### Search among crystals of space group I-42d that contain oxygen for a target formation energy

This section searches 8 crystals of space group I-42d that contain oxygen for a formation energy of -1.9077 eV/atom, within 0.0400 eV/atom. Each candidate is calculated in turn with SevenNet-0 in SevenNet.

Previous calculations provide the volume per atom of all candidates. The table below lists them.

```
candidate  volume per atom (Å³)
MgZnO2                   12.369
ZnSnO2                   15.968
ZnBeO2                    9.302
AlCuO2                   11.416
Zn2SiO4                  11.830
Zn2GeO4                  12.632
SnO2                     22.672
ZnCuO2                   12.111
```

For crystals of space group I-42d that contain oxygen, earlier results link volume per atom and formation energy. A higher value of one mostly comes with a higher value of the other. The choice of candidates follows this.

The first candidate is SnO2. Its formation energy comes out as -1.3410 eV/atom. The value is above the target. The next candidate should have a smaller volume per atom. ZnSnO2 has 15.968 Å³, and it gives -1.1226 eV/atom. ZnSnO2 does not follow the rule of thumb. Its result lies further from the target. Clearly the volume per atom is not the whole story, and the search continues. Since that's too high, we look for a smaller volume per atom. For AlCuO2 the volume per atom is 11.416 Å³, and the result is -1.8870 eV/atom. This is within the tolerance. This crystal is the one sought.